Using PBEsol in VASP, we look for the share of In replaced by Al that brings the density of In6As5P (Pm) to 5.42 g/cm³, within 0.10 g/cm³. What we have to work with is a fixed set of settings, namely 0, 16.7, 66.7, 83.3 and 100 %.

Beginning at 100 %, the result is 3.49 g/cm³.

An extreme setting was tried first, and its value is too low. The search therefore moves to the remaining side, starting with 83.3 %, which yields 3.89 g/cm³.

Drawing a straight line through the last two points puts the target near 19 %, so we go to 16.7 %, the closest available setting, and get 5.20 g/cm³.

A straight line through the last two runs reaches the target at about 6 %. The nearest setting we can use is 0 %, and it gives 5.45 g/cm³.

That result is within the tolerance, and the search ends.